Selecting a crystal by its band gap from among crystals of three elements

Among 13 crystals of three elements, one is sought with a band gap of 1.0 eV, within 0.2 eV. Since each band gap must be calculated with HSE06 in VASP, the candidates are taken one by one. Before the present calculations, all structures were relaxed with r2SCAN. The candidates and their known mean atomic mass are as follows.

\begin{tabular}{lrr}
\hline
candidate & structure & mean atomic mass (u) \\
\hline
AlIn2Sb3 & I-4m2 & 103.7 \\
Pb8SeS7 & P2/m & 122.6 \\
HfSnO4 & R-3m & 60.2 \\
YVO4 & I4\_1/a & 34.0 \\
Nb2AsP & Cc & 72.9 \\
In4BiP3 & P-43m & 95.1 \\
BaCu2O2 & I4\_1/amd & 59.3 \\
Cd3Te2Se & Imm2 & 111.9 \\
Al4Sb3N & Cm & 60.9 \\
ZrTiO4 & P2\_1 & 33.8 \\
Ge4P5N3 & R3 & 40.6 \\
BSbO4 & I4\_1/amd & 32.8 \\
MnAu2Sn & Heusler & 141.9 \\
\hline
\end{tabular}

Earlier results for crystals of three elements show that those with a higher mean atomic mass mostly have a smaller band gap. This guides the choice of the next candidate. For HfSnO4, taken first, the result is 3.8 eV. The result exceeds the target. The next candidate therefore has a higher mean atomic mass: Pb8SeS7 (122.6 u), which gives 0.9 eV. Since this is within the tolerance, this crystal is the one that was looked for.